Using PBEsol in VASP, we look for the strain along [010] under uniaxial stress that brings the density of TaNbCN (Cm) to 11.801 g/cm³, allowing a tolerance of 0.010 g/cm³. It should be kept in mind that the calculations were restricted to -3.6, -2.4, -1.2 and 0 %.

Starting at 0 %, the result is 11.656 g/cm³.

The current value is too low, and the physics offers a clear guide here: stretching a crystal usually lowers its density. Following this, the search turns to −2.4 %, where the value is 11.796 g/cm³. With the result now inside the tolerance, the search ends. It required two runs in all.